Goal: the biaxial strain in the (001) plane at which Sr2HfTiO6 (I4/m) has a mean nearest-neighbour distance of 2.1326 Å, within 0.0007 Å. Calculations with PBE in VASP. Runs are possible only at 0, +0.75, +1.5 and +2.25 %.

Start at 0 %, giving 2.1231 Å. Stretching a crystal usually moves its atoms apart. With the value too low, this points to +1.5 %, which gives 2.1324 Å. That meets the target of 2.1326 Å within tolerance after two runs. Search complete.